## Crystals of four elements: selection of a crystal with a given Young's modulus

A crystal with a Young's modulus of 234.8 GPa, within a tolerance of 7.0 GPa, is sought among 15 crystals of four elements. Calculations are performed one crystal at a time, with SevenNet-0 in SevenNet. The volume per atom of each candidate is known from earlier calculations and is listed below.

| candidate | volume per atom (Å³) |
|---|---|
| AlGaInAs3 (Cm) | 25.53 |
| FeCo2MoP2 (P-62m) | 11.63 |
| CdCuW2O8 (P2) | 12.58 |
| ZrSi5Ge3C3 (P3m1) | 16.35 |
| AlGa2AsP2 (Cm) | 21.70 |
| NiCu4AgSn2 (Pm) | 14.93 |
| Ga3InSb2As2 (Cm) | 28.27 |
| Ti2MnCdO6 (R3) | 11.73 |
| La2ScTiO6 (P4/mmm) | 12.89 |
| NaFeAsO4 (Pnma) | 13.00 |
| Ba2NaRuO6 (Fm-3m) | 14.61 |
| MgHfTiO5 (Amm2) | 12.62 |
| TiSi2SnO8 (Pm) | 9.79 |
| LaTaFe4Si4 (C2/m) | 14.37 |
| Na2ZnGeO4 (C222_1) | 14.12 |

For crystals of four elements, earlier results indicate that the Young's modulus is mostly lower where the volume per atom is larger. The candidates are chosen on this basis.

Starting with TiSi2SnO8, a value of 312.0 GPa was obtained.

Since the value was above the target, NiCu4AgSn2 was tried next, with a larger volume per atom of 14.93 Å³. The result was 64.7 GPa.

Joining the last two results by a straight line, the target corresponds to a volume per atom of approximately 11.39 Å³. The calculation for FeCo2MoP2, the nearest remaining candidate at 11.63 Å³, gave 123.6 GPa.

The search was ended without a match. On the basis of the results so far and the rule that guided the search, the wanted crystal is expected to have a volume per atom between 9.79 Å³ and 11.63 Å³, but none of the untried candidates falls in that range. The closest result was obtained for TiSi2SnO8, at 312.0 GPa.